The aim is to find, among 8 films that contain tin, one whose electron affinity equals 4.68 eV within 0.10 eV. Candidates are calculated one at a time with PBE, using Quantum ESPRESSO 7.5. The mean nearest-neighbour distance of each candidate is known from earlier calculations and is listed below.

```
candidate          crystal structure    film  mean nearest-neighbour distance (Å)
GeSnO4(001)                   P2_1/c  10.3 Å                                1.884
SnF2(001)                   P4_12_12   6.4 Å                                2.180
Sn3N4(0001)                   P6_3/m   6.9 Å                                2.016
SnGeSiC(11-20)                   R3m   3.8 Å                                2.016
Sr2TiSnO6(100)                  I4/m   8.5 Å                                2.054
HfSnO4(100)                  P-42_1m   7.3 Å                                2.020
ZnSnO3(11-20)                    R3c  10.7 Å                                1.999
GeSn4Te4Se(11-20)                R3m   4.4 Å                                2.869
```

Earlier results for films that contain tin show that those with a larger mean nearest-neighbour distance mostly have a smaller electron affinity. This guides the choice of candidates.

As the first candidate, Sn3N4(0001) has an electron affinity of 5.55 eV. The value is too high. We therefore turn to SnF2(001), whose mean nearest-neighbour distance is larger at 2.180 Å, and obtain 2.73 eV. A straight line through the two most recent results meets the target at a mean nearest-neighbour distance near 2.067 Å. The nearest remaining candidate, Sr2TiSnO6(100) with 2.054 Å, gives 3.72 eV. Since the result falls short of the target, the next candidate has a smaller mean nearest-neighbour distance. This is HfSnO4(100) (2.020 Å), which gives 5.46 eV. No untried candidate has a mean nearest-neighbour distance in the interval from 2.020 Å to 2.054 Å, which is where the results and the search rule locate the wanted crystal. The search therefore stops here. The nearest result was that of HfSnO4(100), 5.46 eV.